The question considered here is which of 12 crystals that contain tin reaches a band gap of 1.42 eV to within 0.10 eV. Calculations in the unnamed plane-wave code with r2SCAN address it, candidate by candidate.

Each candidate is listed below together with its mean atomic mass, which is already known.

```
candidate           mean atomic mass (u)
Ag5AuSn2 (Pmm2)                      122
Sr3Zr2SnO9 (Cmmm)                     47
GaCu4Ag2Sn (Amm2)                     82
NiAg2Sn (Pm)                          98
Ga2InSn3 (I-4m2)                     102
HfSnO4 (I4_1/amd)                     60
Na2BeSnS4 (I-4)                       38
Zn2Sn2As3P (C2)                       78
GeSnO4 (P6_3mc)                       43
ScNbSn2O6 (P4/mmm)                    47
V5Sn (Cmmm)                           62
Ca3SnSe4 (Pmmm)                       69
```

As earlier results for crystals that contain tin show, those with a higher mean atomic mass mostly have a smaller band gap, and this relationship informs the order in which candidates are examined.

As the first candidate, GaCu4Ag2Sn is calculated, yielding a band gap of 0.00 eV. Since the result falls short of the target, the next candidate is chosen with a lower mean atomic mass. This is HfSnO4, with a mean atomic mass of 60 u, and its calculation yields 3.15 eV. Linear estimation from the two latest results indicates a mean atomic mass of about 72 u. Of those remaining, Ca3SnSe4 (69 u) is the nearest, and it gives 1.37 eV. The result matches the target of 1.42 eV within the tolerance, so this crystal is identified as the one sought.